The question for this entry: at which strain along [001] under uniaxial stress does the mean nearest-neighbour distance of PbS (rock salt) reach 2.986 Å, within 0.001 Å? We answer it with PET-MAD-S 1.6 calculations in UPET. Calculations can be done at 0, +0.8, +1.6 and +2.4 %, and at no other setting.

Our first setting is 0 %. It gives 2.992 Å.

The first run sat at one end of the available range and came out too high, so only settings on one side remain. The next run uses +1.6 % and gives 2.986 Å.

That meets the target of 2.986 Å within the tolerance, so no further runs are needed.